The question addressed here is which pressure gives NbWO4 (P2_1/c) a volume per atom of 10.587 Å³, to within 0.010 Å³. Runs are carried out with PBE in SIESTA. Runs may be carried out at 0, 2, 4 and 6 GPa, and at no other settings.

Starting at 0 GPa yields 10.742 Å³.

The value so far is too high. Since pressure lowers the volume per atom, the next setting lies on the side this indicates, and 4 GPa gives 10.583 Å³.

The target is reached to within tolerance, and the search ends.